Solution: tuning the maximum atomic spin moment of MnFe3Ni4 (P2/m) through the biaxial strain in the (001) plane

Question: for which biaxial strain in the (001) plane is the maximum atomic spin moment of MnFe3Ni4 (P2/m) equal to 2.42 μB, within 0.01 μB? I settle it with calculations at the PBEsol level in GPAW. Runs are only possible at -1.5, -0.75, 0, +0.75 and +1.5 %.

At −0.75 % I obtain 2.46 μB.

Since the result is too high and a single run shows no direction, I add a run at 0 %. It yields 2.49 μB.

A straight line through the last two runs reaches the target at about −1.75 %. The nearest available setting is −1.5 %, which gives 2.43 μB.

This satisfies the tolerance, so no further run is needed.